# Looking among crystals of space group P3m1 that contain sulfur for one with the wanted band gap

Using PBEsol+D3(BJ) in GPAW 26.7.0, the band gap of 13 crystals of space group P3m1 that contain sulfur is calculated one at a time until one comes to 0.29 eV, within 0.07 eV.

From earlier calculations, the volume per atom of each candidate is already known. Here they are:

| candidate | volume per atom (Å³) |
|---|---|
| NaLiS2 | 18.03 |
| Ga8Se5S3 | 22.17 |
| MgZn2SeS2 | 20.77 |
| Zn2SeS | 20.13 |
| Al4TeSe2S | 23.99 |
| Ga8Te2Se3S3 | 23.31 |
| Zn4TeSe2S | 22.10 |
| Zn3HgS4 | 20.05 |
| BeCdSeS | 19.81 |
| Ga4TeSeS2 | 22.92 |
| CaZn2SeS2 | 22.86 |
| Zn2BeSeS2 | 18.06 |
| Zn3BeS4 | 17.51 |

What helps here is that, for crystals of space group P3m1 that contain sulfur, earlier results show a larger volume per atom mostly going with a smaller band gap. I picked candidates on that basis.

The first calculation, for Zn2SeS, gave 1.53 eV.

Since the result is above the target, I moved to a larger volume per atom and took Al4TeSe2S (23.99 Å³), which gave 0.31 eV.

Since that is close enough to 0.29 eV, this crystal is the one the search was meant to find, and the search ends after two runs.